### Setting the c-axis product of resistivity and mean free path of TiCu (P4/nmm) by means of biaxial strain in the (001) plane

At which biaxial strain in the (001) plane does the c-axis product of resistivity and mean free path of TiCu (P4/nmm) come to 17.1 ×10⁻¹⁶ Ω m², within 0.2 ×10⁻¹⁶ Ω m²? The search answers this with PBEsol calculations in VASP. Calculations are available only at 0, +1, +2 and +3 %.

At 0 %, the first run gives 13.6 ×10⁻¹⁶ Ω m². The first run used an extreme setting. Its value was too low. Only settings on one side remain. The next run uses +2 %. It gives 15.7 ×10⁻¹⁶ Ω m². A straight line through the last two runs reaches the target at about +3.3 %. The nearest available setting is +3 %. It gives 17.0 ×10⁻¹⁶ Ω m². This value is close enough to the target. The search is complete.